**Finding the biaxial strain in the (001) plane that gives CsPbCl3 (cubic perovskite) a chosen mean nearest-neighbour distance**

We seek the biaxial strain in the (001) plane at which CsPbCl3 (cubic perovskite) has a mean nearest-neighbour distance of 3.027 Å, to within 0.002 Å, and determine it with PBEsol calculations in VASP. Only a discrete set of settings can be examined here, namely -1, -0.5, 0, +0.5 and +1 %.

We begin at 0 % and obtain 3.039 Å.

It helps here to recall that stretching a crystal usually moves its atoms apart. The value obtained so far is too high, so the next run uses -1 %, on the side this indicates, and yields 3.016 Å.

A straight line through the last two runs reaches the target at about -0.52 %. The nearest setting available is -0.5 %, which gives 3.027 Å.

This is close enough to the target, and no further run is needed.